# Screening films that contain niobium for a target surface energy

Here we look for a crystal among 11 films that contain niobium with a surface energy of 0.7 J/m², within 0.1 J/m², calculating the surface energy with r2SCAN in VASP 6.6.1 candidate by candidate. From earlier calculations, the candidates have the following values of mean nearest-neighbour distance.

```
candidate	crystal structure	film	mean nearest-neighbour distance (Å)
Ti2NbCN2(010)	Imm2	6.4 Å	2.082
HfNbNO3(100)	P2_1	5.0 Å	1.947
TiNbC2(11-20)	R-3m	9.3 Å	2.118
ScNbO4(001)	P2/c	10.1 Å	1.921
NbInO4(001)	P2/c	10.3 Å	1.935
NbO(110)	Pm-3m	3.9 Å	1.997
HfNbC2(11-20)	P-6m2	4.8 Å	2.113
TaNbO5(010)	P2_1/m	7.7 Å	1.862
NbN(10-10)	NiAs type	5.0 Å	2.127
TaNb3O8(010)	Cmmm	10.4 Å	1.960
TiNbN2(001)	I4_1/amd	4.3 Å	2.134
```

As a guide, earlier results show that films that contain niobium with a larger mean nearest-neighbour distance mostly have a higher surface energy.

The first candidate is NbInO4(001), and its surface energy comes out as 1.4 J/m². Since the result is above the target, a crystal with a smaller mean nearest-neighbour distance comes next. TaNbO5(010), at 1.862 Å, gives 0.8 J/m². So this is the crystal in question, and the search stops after two runs.